# Search for a specified shear modulus in crystals of two elements

Which of 8 crystals of two elements has a shear modulus of 41.9 GPa, within 1.0 GPa? We answer this by calculating the shear modulus of one candidate after another with MACE-MPA-0+D3(BJ) in MACE 0.3.16.

The following table lists the formation energy of the candidates, taken from earlier calculations.

| candidate | structure | formation energy (eV/atom) |
|---|---|---|
| GaSe | P6_3mc | -0.604 |
| SiO2 | P3_221 | -3.003 |
| TiO2 | I4_1/amd | -3.219 |
| NbN | I4_1md | -1.114 |
| InSb | zinc blende | -0.040 |
| InAs | wurtzite | -0.191 |
| InS | P6_3/mmc | -0.618 |
| ZrSe2 | CdI2 type | -1.353 |

Earlier results for crystals of two elements link a higher formation energy to a lower shear modulus in most cases, and the candidates are chosen accordingly.

For InAs, the first candidate, the shear modulus comes out as 22.0 GPa. Being below the target, the result calls for a lower formation energy. The next candidate, InS at -0.618 eV/atom, gives 23.7 GPa. This is below the target, so a crystal with a lower formation energy is next: ZrSe2, with -1.353 eV/atom. It gives 23.4 GPa. The result for ZrSe2 moved away from the target, against the rule of thumb, so the formation energy is not the only factor. The search continues. To raise the result, we select SiO2, with a lower formation energy of -3.003 eV/atom. Its value is 42.4 GPa. It is the crystal that was looked for, and the search ends here.